For Ga2BAs2P (Imm2), the biaxial strain in the (001) plane giving a volume per atom of 18.69 Å³ (within 0.03 Å³) is determined by a series of r2SCAN+D3(BJ) runs in GPAW 26.7.0. Calculations are available for 0, +1, +2 and +3 % only.

A first run at +3 % gives 19.14 Å³. It is known that stretching a crystal usually gives it more volume. As the current value is too high, +2 % is run next and gives 18.92 Å³.

From the last two runs, a straight line suggests about +1.0 %. The closest setting available is +1 %, which yields 18.69 Å³. This is within the tolerance, and the search is ended.

Each run described above is listed in the table, in order of execution.

| strain (%) | volume per atom (Å³) |
|---|---|
| 3 | 19.14 |
| 2 | 18.92 |
| 1 | 18.69 |